Finding the strain along the line at right angles to a shortest lattice vector under uniaxial stress at which Sb4Se5S (single layer) reaches a wanted film height

Using VASP with PBEsol, we search for the strain along the line at right angles to a shortest lattice vector under uniaxial stress at which the film height of Sb4Se5S (single layer) equals 6.758 Å, allowing 0.008 Å. Runs can be performed at -0.8, 0, +0.8 and +1.6 %, but not at any intermediate setting.

Starting at 0 %, we obtain 6.863 Å. The value is above the target. A second run at +1.6 % is needed to find the direction, and gives 6.761 Å. This is within the tolerance, so the search ends here after two runs.